For WMo7N8 (Cm), the question was at which biaxial strain in the (010) plane its in-plane stress would equal 10.3 GPa, within 2.0 GPa. It was answered with PBE calculations run in VASP. Only -3, -1.5, +1.5 and +3 % were available as settings for the runs.

The first calculation was done at −1.5 % and gave −10.7 GPa.

The last value was too low. The next setting, +1.5 %, was taken from the side indicated by the fact that more stretching needs more tensile stress, and the run gave 10.2 GPa.

The result matched the target of 10.3 GPa within the tolerance, and no further runs were made.